To find the strain along [001] under uniaxial stress at which Co3S4 (Fd-3m) had a volume per atom of 13.744 Å³, within 0.007 Å³, a series of PBEsol calculations was run in VASP 6.6.1. The calculations were restricted to the settings -1.5, -0.75, 0, +0.75 and +1.5 %, and no other values were accessible.

At 0 %, the first run gave 13.672 Å³. The value so far was too low. Since stretching a crystal usually gives it more volume, the next run used +0.75 %, which gave 13.705 Å³. Drawing a straight line through the last two results placed the target near +1.64 %. The closest setting available was +1.5 %, and it gave 13.741 Å³. This met the target within the tolerance, which concluded the search.